Among 12 films that contain aluminium, we are looking for an ionisation energy of 5.68 eV, within 0.04 eV, calculating one candidate after another with PBEsol in GPAW 26.7.0.

We already have the band gap for all candidates from earlier work, as follows.

| candidate | crystal structure | film | band gap (eV) |
|---|---|---|---|
| AlIn2Sb2As(010) | Imm2 | 13.3 Å | 0.49 |
| AlBSbN(11-20) | R3m | 6.8 Å | 0.33 |
| Al5As4P(010) | Cm | 8.0 Å | 1.09 |
| AlIn3P4(11-20) | P3m1 | 4.1 Å | 1.99 |
| AlGa2SbAs2(010) | Imm2 | 10.3 Å | 0.47 |
| Al2GaAs3(11-20) | P3m1 | 10.1 Å | 0.68 |
| AlAs(10-10) | wurtzite | 10.4 Å | 1.48 |
| Al2SbP(11-20) | P3m1 | 8.2 Å | 1.22 |
| NaLiAl2Se4(100) | C222_1 | 9.1 Å | 1.16 |
| AlBAsN(11-20) | R3m | 4.9 Å | 0.30 |
| Al3As2P(11-20) | P3m1 | 7.9 Å | 1.11 |
| Al5InN6(010) | C2/m | 13.3 Å | 0.39 |

For films that contain aluminium, past results suggest that a higher ionisation energy usually comes with a larger band gap. We pick candidates with that in mind. Our first calculation, for Al2SbP(11-20), gives 5.15 eV. Too low. Going to a larger band gap, we tried AlIn3P4(11-20) (1.99 eV) and got 5.71 eV. With that, we have found the crystal we wanted, and no further candidates need checking.